We want the biaxial strain in the (100) plane at which the mean nearest-neighbour distance of AlGaO3 (Cm) reaches 1.848 Å, within 0.001 Å. PBE calculations in VASP answer this. We can run the calculation only at -2, -1, 0, +1 and +2 %.

Run one uses −1 % and yields 1.838 Å.

Our current result is too low. Because stretching a crystal usually moves its atoms apart, we choose 0 % next. That run gives 1.843 Å.

We draw a straight line through the last two results. It hits the target near +1.0 %. We run at +1 %, the closest setting, and get 1.848 Å.

We are within the tolerance now, and the search stops after three runs.